This section looks for the thickness of a film with (10-10) faces that gives CoPdO2 (R-3m) a work function of 5.093 eV, within 0.030 eV. All runs use PBE in VASP. Calculations are available only at 4.1, 5, 5.8 and 6.6 Å.

The search starts at 5 Å. The result is 5.715 eV. The value so far is above the target. The direction of change is not yet known. A second run at 6.6 Å gives 5.016 eV. The target lies between the results at 5 Å and 6.6 Å. The next run is at 5.8 Å, between the two. It gives 5.094 eV. The result matches the target of 5.093 eV within the tolerance. No further run is needed.